# Adjustment of the thickness of a film with (11-20) faces to reach a chosen surface energy for TiNbN2 (P-6m2)

For TiNbN2 (P-6m2), we look for the thickness of a film with (11-20) faces giving a surface energy of 2.509 J/m², accepting results within 0.010 J/m². The calculations use MACE-MPA-0 in MACE. No intermediate settings are available, as runs are limited to 4.4, 5.9, 7.4 and 8.9 Å.

The first run, at 7.4 Å, gives 2.341 J/m².

Since the value is too low and one run gives no sense of direction, 8.9 Å is tried next. The result is 2.306 J/m².

The value has moved further from the target, so the search continues on the other side, at 5.9 Å. The result is 2.392 J/m².

Since the value has moved towards the target but not reached it, 4.4 Å is tried next, with a result of 2.513 J/m².

This lies within the tolerance, so the search ends.